Which of 10 crystals that contain nitrogen has a static permittivity of 8.87, within 0.20? We calculate the static permittivity one candidate at a time with PBE in ABINIT.

Below is the minimum direct gap of each candidate, as found in earlier calculations.

```
candidate             minimum direct gap (eV)
KNO3 (R3m)                              3.001
YScInN3 (P3m1)                          2.055
AlB2N3 (Imm2)                           3.309
CaCN2 (R-3m)                            4.362
BaCSNCl (P2_1/m)                        4.217
ScAl2GaN4 (Pm)                          3.262
AlN (zinc blende)                       3.974
Al5GaN6 (P31m)                          3.635
LiMgN (half-Heusler)                    2.290
BN (wurtzite)                           8.212
```

Past results for crystals that contain nitrogen point the way: a larger minimum direct gap has mostly come with a lower static permittivity, and the choice follows from that.

First up is LiMgN, with a static permittivity of 10.70. The value lies above the target, and ScAl2GaN4, whose minimum direct gap of 3.262 eV is larger, is tried next. The result is 10.65. The result is too high, so the next minimum direct gap should be larger. Al5GaN6 has 3.635 eV. It gives 8.94. This crystal meets the requirement, which finishes the search after three runs.